The aim was to find the strain along [100] under uniaxial stress at which SiO2 (rutile) attained a maximum zone-centre phonon frequency without LO shift of 964 cm⁻¹ within 1 cm⁻¹. Calculations were performed with r2SCAN in VASP. Only the settings -3, -2, -1 and 0 % were available for the calculations.

The search began at 0 %, which gave 958 cm⁻¹. Since the opening run at an outermost setting fell short of the target, the search continued on the one remaining side, with −1 %, which yielded 964 cm⁻¹. The target of 964 cm⁻¹ was thus met within the tolerance, and no further runs were made.